The task is to find, among 10 point defects in crystals that contain arsenic, one with a change in volume per atom of 1.1 %, to within 0.1 %. Each candidate is calculated separately with PBE in VASP.

Earlier calculations give the distance to the site's neighbours for every candidate, as listed below.

| candidate | crystal structure | defect | mean distance to neighbours (Å) |
|---|---|---|---|
| Al2AsP | Cm | Sn-doped, cell of 36 atoms | 2.60 |
| Cd2As2O7 | C2/m | Cl-doped, cell of 33 atoms | 2.86 |
| B3SbAs2 | Cm | Ge-doped, cell of 36 atoms | 2.13 |
| Al3GaAs3P | R3m | Si-doped, cell of 32 atoms | 2.37 |
| Al7As5P2 | R3m | Mg-doped, cell of 42 atoms | 2.56 |
| Ga6BiAs5 | Cm | Ge-doped, cell of 36 atoms | 2.52 |
| Ga8AsP7 | F-43m | 14.3% Si | 2.40 |
| InAs | I-4m2 | 25% S, −1% biaxial strain in the (001) plane | 2.68 |
| CeAsS | P4/nmm | 25% Se | 2.92 |
| Sr3AlAs3 | Cmce | Hg-doped, cell of 28 atoms | 2.72 |

To choose among the candidates, we use what earlier results for point defects in crystals that contain arsenic show: a larger distance to the site's neighbours mostly comes with a larger change in volume per atom.

1. The first candidate is InAs with 25% S, with a change in volume per atom of 1.4 %.
2. That is too high, so the next candidate has a smaller distance to the site's neighbours: Sn-doped Al2AsP, with 2.60 Å. It gives 1.1 %.

This crystal is the one that was looked for, so the search ends here.